The aim here is to find the pressure at which LiBO2 (P2_1/c) has a lattice parameter a of 5.98 Å to within 0.01 Å. We address this with PBEsol in ABINIT. Runs are available at 0, 2, 4 and 6 GPa and at no other settings.

Beginning at 0 GPa, we find 5.81 Å.
Because the first run was already at a limit of the range and came out too low, the remaining choices all fall on one side. 2 GPa was next in line and produced 5.89 Å.
A straight line through the last two runs reaches the target at about 4.3 GPa. The nearest available setting is 4 GPa, which gives 5.93 Å.
The linear estimate based on the last two runs is about 6.5 GPa. Running at 6 GPa, the nearest setting on offer, gives 5.97 Å.
This is within the tolerance of the target value, so the search ends here after four runs.